Matching a desired ionisation energy within a set of films that contain antimony

This section shows how to search a set of 13 films that contain antimony for an ionisation energy of 5.191 eV, within 0.030 eV. The ionisation energy of each candidate is calculated in turn with LDA in CP2K 2026.2. All structures had been relaxed beforehand, using PBEsol.

Earlier calculations have already given the band gap of every candidate. These values are collected in the following table.

| candidate | crystal structure | film | band gap (eV) |
|---|---|---|---|
| K3Sb(0001) | P6_3/mmc | 16.0 Å | 0.5 |
| AlIn4Sb2P3(11-20) | R3m | 4.3 Å | 1.6 |
| AlGaInSb2P(110) | C222_1 | 17.2 Å | 0.7 |
| Al2GaBSb2As2(010) | Cm | 10.0 Å | 0.7 |
| Ga4InSb2As3(010) | Cm | 8.4 Å | 0.8 |
| Al3In2Sb5(11-20) | R3m | 4.5 Å | 1.3 |
| GaInSb2(11-20) | R3m | 11.2 Å | 0.5 |
| Sb4Te3Se3(010) | C2/m | 8.3 Å | 0.8 |
| AlIn2Sb2P(11-20) | P3m1 | 4.4 Å | 1.4 |
| In5SbAs4(11-20) | R3m | 8.7 Å | 0.7 |
| GaSb(10-10) | wurtzite | 7.5 Å | 0.5 |
| Tl2BiSbSe4(010) | C2/m | 4.2 Å | 1.4 |
| Al4InSb5(11-20) | R3m | 8.8 Å | 0.7 |

Among films that contain antimony, a larger band gap has mostly gone together with a higher ionisation energy in earlier results. This helps us decide which candidate to try next. To begin with, we calculate In5SbAs4(11-20) and find an ionisation energy of 4.924 eV. This is too low, so we next choose a crystal with a larger band gap: Ga4InSb2As3(010), whose band gap is 0.8 eV. It gives 4.863 eV. The value for Ga4InSb2As3(010) lies further from the target than before, so the band gap cannot be the only consideration. We nevertheless continue with the search. Since the value is too low, the next candidate should have a larger band gap. We take Al3In2Sb5(11-20) (1.3 eV) and find 5.194 eV. The value of 5.194 eV for Al3In2Sb5(11-20) lies within the tolerance, so no further candidates need to be calculated. The search took three runs.